# Screening crystals of two elements by transverse speed of sound

Our search covers 9 crystals of two elements. The target is a transverse speed of sound of 2.29 km/s with a tolerance of 0.08 km/s. Each step is one calculation with PET-OMAD-S in UPET 0.3.1. For every candidate, the volume per atom is already known from earlier calculations. Here they are.

```json
[
  {"candidate": "ReO3 (ReO3 type)", "volume per atom (Å³)": 13.163},
  {"candidate": "Mg3As2 (P-3m1)", "volume per atom (Å³)": 20.982},
  {"candidate": "Si7Ge (Pm)", "volume per atom (Å³)": 20.312},
  {"candidate": "SiGe (Pmma)", "volume per atom (Å³)": 21.237},
  {"candidate": "Si9C (Imm2)", "volume per atom (Å³)": 17.643},
  {"candidate": "CaPd2 (cubic Laves)", "volume per atom (Å³)": 18.335},
  {"candidate": "Ge7Sn3 (R3m)", "volume per atom (Å³)": 26.272},
  {"candidate": "Ge7Pb3 (R3m)", "volume per atom (Å³)": 28.075},
  {"candidate": "LuN (rock salt)", "volume per atom (Å³)": 12.682}
]
```

Earlier results for crystals of two elements show that those with a larger volume per atom mostly have a lower transverse speed of sound. We use this to guide the choice.

The first candidate is Si7Ge, which gives 4.18 km/s. Too high. To bring the value down, we move to a larger volume per atom. The next candidate is Ge7Pb3 with 28.075 Å³, and it gives 1.73 km/s. A straight line through the last two results puts the target at a volume per atom of about 26.301 Å³. Of the crystals left, Ge7Sn3 comes nearest, with 26.272 Å³. It gives 2.25 km/s. That value is near enough to the target, and we stop here with this crystal.